Using r2SCAN+rVV10 in VASP 6.6.1, we search for the biaxial strain in the (001) plane at which the mean nearest-neighbour distance of GeSnSeS (P2_1/m) comes to 2.517 Å, allowing a deviation of 0.001 Å. The setting must come from the list -2, -1, 0, +1 and +2 %, as these are the only values at which a run is possible.

At 0 %, the starting point, the calculation yields 2.522 Å. The value so far is too high. Since stretching a crystal usually moves its atoms apart, the next run moves to -2 %, which gives 2.517 Å. Here the result reaches the target of 2.517 Å within the tolerance, and the search ends.